Aim of this experiment: find the biaxial strain in the (001) plane that brings the density of Mg4SiSnO8 (F-43m) to 4.16 g/cm³ (tolerance 0.01 g/cm³). Method: PBE, as implemented in ABINIT. The runs can only be carried out at the following settings: -1.5, 0, +1.5 and +3 %.

The first run, at +3 %, gives 3.99 g/cm³.

Known from physics: stretching a crystal usually lowers its density. With the current value too low, the search moves to 0 % and obtains 4.12 g/cm³.

From a linear estimate through the two most recent runs, the target should lie at about -0.9 %. The next run is at -1.5 %, the nearest available setting, and gives 4.18 g/cm³.

Since -1.5 % and 0 % are adjacent settings and their results lie on opposite sides of the target of 4.16 g/cm³, the search cannot go further. Neither is close enough. Of the two, -1.5 % comes nearer, giving 4.18 g/cm³. Drawing a straight line between the two results, the target would lie at about -1.0 %.